### Screening crystals with the zinc-blende structure that contain tungsten for lattice parameter a

Among 11 crystals with the zinc-blende structure that contain tungsten, the one sought has a lattice parameter a of 6.1684 Å, allowing 0.0600 Å. Its lattice parameter a is obtained candidate by candidate with PBE in VASP 6.6.1. The table lists the candidates with their known mean atomic masses.

| candidate | mean atomic mass (u) |
|---|---|
| CuW | 124 |
| WC | 98 |
| WTe | 156 |
| WGe | 128 |
| WPb | 196 |
| WSi | 106 |
| WF | 101 |
| HfW | 181 |
| TbW | 171 |
| InW | 149 |
| CsW | 158 |

In earlier results for crystals with the zinc-blende structure that contain tungsten, crystals whose mean atomic mass is higher mostly had a larger lattice parameter a. The search follows this rule within the family. CuW comes first. Its lattice parameter a is 5.4333 Å. The value is below the target. A candidate with a higher mean atomic mass, TbW at 171 u, gives 6.3727 Å. From a linear estimate the target lies near a mean atomic mass of 161 u. Among the candidates left, CsW at 158 u is closest. It returns 6.4628 Å. CsW does not follow the rule of thumb: its result lies further from the target. The mean atomic mass is only part of the picture. Since the result exceeds the target, InW follows, its mean atomic mass being lower at 149 u. The result is 6.1944 Å. This crystal matches the target of 6.1684 Å and is the one that was looked for. The search ends after four runs.